Calculations with PBE+D2 in Quantum ESPRESSO 7.5 are used to find the biaxial strain in the (0001) plane at which the band gap of YAlO3 (R32) matches 4.007 eV, with a tolerance of 0.040 eV. The crystal structures used in these calculations had previously been relaxed with r2SCAN. Runs were possible at -2, -1, 0, +1 and +2 % only, and the discussion below is confined to these settings.

As a starting point, the calculation at 0 % gives 4.208 eV. The result is too high. Since one run alone does not indicate the direction in which to proceed, a further calculation follows at -2 %, which yields 4.584 eV. Drawing a straight line through the two most recent results, the target would be met at approximately +1.1 %. The calculation is therefore made at +1 %, the nearest available setting, and gives 4.019 eV. With this result, the target of 4.007 eV is met within the tolerance, and the search concludes after three runs.